# Searching films with (11-20) faces that contain antimony for a target ionisation energy

Which of 9 films with (11-20) faces that contain antimony has an ionisation energy of 4.982 eV, within 0.020 eV? The ionisation energy is calculated with r2SCAN in the unnamed plane-wave code for one candidate at a time. Before these calculations, the structures were relaxed with PBE.

From earlier calculations, the band gaps of the candidates are as follows.

| candidate | crystal structure | film | band gap (eV) |
|---|---|---|---|
| Ga3InSb4(11-20) | R3m | 11.2 Å | 0.688 |
| GaIn4Sb5(11-20) | R3m | 4.6 Å | 1.261 |
| AuGe2SbTe5(11-20) | P3m1 | 8.6 Å | 0.462 |
| In4SbAs3(11-20) | P3m1 | 11.1 Å | 0.860 |
| Ga2SbAs(11-20) | R3m | 8.5 Å | 1.018 |
| GaAlSb2(11-20) | R3m | 6.6 Å | 0.274 |
| KSbO3(11-20) | R-3 | 5.5 Å | 2.958 |
| Y2Ni2BiSb(11-20) | R3m | 9.1 Å | 0.175 |
| Al2Ga2SbAs3(11-20) | R3m | 8.3 Å | 1.250 |

Previous results for films with (11-20) faces that contain antimony show band gap and ionisation energy rising mostly together, those with a larger band gap having a higher ionisation energy. This guides the selection.

1. The search starts with Ga3InSb4(11-20), which gives 4.730 eV.
2. To raise the value, a crystal with a larger band gap is needed. Ga2SbAs(11-20), with 1.018 eV, gives 4.964 eV.

The value matches 4.982 eV within the tolerance, so this is the crystal sought.